Searching crystals of space group Fm-3m for a target band gap

Goal of this workflow: among 9 crystals of space group Fm-3m, find one whose band gap is within 0.30 eV of 2.49 eV. The candidates are calculated one at a time in GPAW at the PBE0@PBE level. Structure relaxation was done in an earlier step, using r2SCAN. The following table gives the mean atomic mass of each candidate, known before the search starts.

```
candidate,mean atomic mass (u)
Na3YBr6,64
BaSrZr2O6,50
Rb2NaAlF6,33
Cs2NaAlF6,43
Ca2TaBiO6,57
Rb2AgSbCl6,61
K2NaAlF6,24
Cs2SnBr6,96
Cs2SnPbCl6,80
```

Previous results for crystals of space group Fm-3m show band gap mostly decreasing as mean atomic mass increases, so the candidates are chosen with that in mind.

1. The first candidate is Rb2NaAlF6, and its band gap comes out at 10.28 eV.
2. Above target. Going to a higher mean atomic mass, we calculate Cs2SnPbCl6 (80 u) and get 2.62 eV.

That matches 2.49 eV within the tolerance, so this crystal is the one, found after two runs.